The aim was to find the strain along [001] under uniaxial stress that brings the density of Zn6WTeN8 (Pm) to 6.897 g/cm³, within a tolerance of 0.006 g/cm³, on the basis of PBEsol calculations carried out in VASP. Runs can be carried out only at -2.4, -1.2, 0, +1.2 and +2.4 %, with no intermediate settings.

We began at 0 %, which yields 6.878 g/cm³. With the current value too low, the choice of the next setting follows from the fact that stretching a crystal usually lowers its density. Accordingly, -1.2 % is calculated next and yields 6.910 g/cm³. No available setting reproduces 6.897 g/cm³ within the tolerance. The results for the neighbouring settings -1.2 % and 0 % enclose the target, and the one for -1.2 %, 6.910 g/cm³, comes closest. Interpolating linearly between them places the target at about -0.7 %.